Among 17 crystals of three elements, we are looking for an effective hole mass of 2.382 mₑ, within 0.090 mₑ, calculating one candidate after another with LDA in SIESTA.

From previous calculations we know the minimum direct gap for every candidate. Here they are:

```
candidate         minimum direct gap (eV)
Al2PN (Cm)                          0.644
BSbO4 (I4_1/amd)                    1.146
TiSi3C4 (P3m1)                      1.061
ScAl5N6 (P3m1)                      2.975
AlInS3 (R32)                        1.658
InBiSe3 (R3m)                       0.778
Li8PtO6 (R-3)                       2.221
LiBiO2 (P-6m2)                      1.473
NaBrF (I4/mmm)                      0.753
Li8HfO6 (R-3)                       5.731
B2PN (P-4m2)                        0.430
ZrBrN (Pmmn)                        1.641
SnPbO2 (P4mm)                       1.569
AlIn3N4 (C2/m)                      1.335
TaAgO3 (R-3c)                       1.771
Zn6Te5S (P31m)                      1.161
YNbO4 (P2_1/c)                      2.091
```

Among crystals of three elements, a larger minimum direct gap has mostly gone with a larger effective hole mass in earlier results, so that is our guide here. The search opens with ZrBrN. Its effective hole mass is 0.630 mₑ. The result is below the target, so the next pick has a larger minimum direct gap. That is Li8PtO6, with 2.221 eV, and it gives 2.341 mₑ. This crystal meets the target of 2.382 mₑ, which completes the search.